**Looking through films that contain aluminium to match a required electron affinity**

The question was which of 10 films that contain aluminium would reach an electron affinity of 3.267 eV, to within 0.060 eV. To answer it, the electron affinity was calculated for one candidate after another with PBEsol, using GPAW. The following table gives the band gap of the candidates, which had been calculated earlier.

| candidate | crystal structure | film | band gap (eV) |
|---|---|---|---|
| AlBN2(010) | Pmc2_1 | 20.1 Å | 2.03 |
| AlH3(11-20) | R-3c | 11.0 Å | 1.95 |
| Al3SbAs2(100) | Imm2 | 4.1 Å | 1.71 |
| GaAlAs2(110) | Pmn2_1 | 3.6 Å | 0.29 |
| Al6SeC3S2(10-10) | P31m | 5.2 Å | 0.81 |
| Y2AlInN4(11-20) | P3m1 | 3.6 Å | 1.48 |
| AlGa2P3(11-20) | P3m1 | 5.8 Å | 0.38 |
| Al3Sb2P(100) | Imm2 | 8.4 Å | 0.86 |
| AlBAs2(11-20) | R3m | 5.5 Å | 0.40 |
| Al5As3P2(010) | Cm | 4.0 Å | 1.98 |

Among films that contain aluminium, a larger band gap had mostly come with a smaller electron affinity in earlier results, so this trend was followed when picking candidates.

For the first candidate, AlGa2P3(11-20), the electron affinity was 5.107 eV. Because the result was too high, the search turned to a larger band gap. AlBN2(010), with a band gap of 2.03 eV, gave 3.254 eV. This identified the crystal that had been sought, so no more candidates were checked.